**Finding the biaxial strain in the (10-10) plane at which SiO2 (P6_222) reaches a target in-plane stress**

Find the biaxial strain in the (10-10) plane at which SiO2 (P6_222) has an in-plane stress of -3.5 GPa, within 0.6 GPa. The runs use PBEsol in Quantum ESPRESSO. The available settings are limited to -3, -1.5, +1.5 and +3 %.

A first run at +1.5 % yields 3.1 GPa. The value is too high. We know that more stretching needs more tensile stress, so -3 % is the setting to try, and it yields -6.2 GPa. The last two runs, joined by a straight line, meet the target at about -1.7 %. At -1.5 %, the nearest setting, the result is -3.1 GPa. Close enough to -3.5 GPa, within the tolerance. Done.